The task was to find the strain along [11-20] under uniaxial stress at which the minimum direct gap of ScAlO3 (R3c) reached 4.69 eV, within 0.01 eV. This was determined with PBEsol calculations in SIESTA. The crystal structures had been relaxed with PBE beforehand. Runs were restricted to 0, +1.2, +2.4 and +3.6 %.

Run one was done at 0 % and gave 4.73 eV. The initial setting was at one end of the range, and the result was too high. All remaining candidates lay on one side of it. The next run used +2.4 % and gave 4.66 eV. A straight line through the last two runs reached the target at about +1.4 %. The nearest available setting was +1.2 %, which gave 4.69 eV. The tolerance was met, and the search ended here.

The runs described above are listed below in the order in which they were carried out.

| strain (%) | minimum direct gap (eV) |
|---|---|
| 0 | 4.73 |
| 2.4 | 4.66 |
| 1.2 | 4.69 |